At what strain along [100] under uniaxial stress does the band gap of Al4GaInN6 (Cm) reach 2.972 eV, to within 0.006 eV? Calculations with r2SCAN in GPAW 26.7.0 answer the question. Before any of these values were calculated, the structures were relaxed using PBEsol. Only certain settings are open to the calculations here, namely -2.25, -1.5, -0.75 and 0 %.

We begin at 0 %, which yields 2.841 eV. The search began at an extreme setting, and the result came out too low. That leaves settings on one side only. Trying -0.75 % next gives 2.893 eV. The last step went the right way but not far enough, so the next run is at -1.5 %, further on. It gives 2.942 eV. On a straight line through the last two points, the target falls at about -1.96 %. The closest setting we can use is -2.25 %, and it yields 2.969 eV. That lies within the tolerance, and no further runs are needed.